**Finding the isotropic strain at which ZrSe2 (CdI2 type) reaches a target volume per atom**

The question addressed here is the isotropic strain needed for the volume per atom of ZrSe2 (CdI2 type) to reach 23.4 Å³ within 0.1 Å³. It is answered by PBEsol calculations run in the unnamed plane-wave code. Calculations are available only at -3.65, -2.11, -1.31, 0, +1.22, +1.47 and +4.22 %.

At 0 %, the starting point, the value is 22.6 Å³.

So far the value is too low. It is known that a stretched lattice has more volume per atom. The next run accordingly used +4.22 % and obtained 25.6 Å³.

From a linear estimate through the last two points, the target lies at about +1.13 %. The next run therefore uses +1.22 % and gives 23.4 Å³.

The result is close enough to 23.4 Å³ to lie within the tolerance, so the search stops here.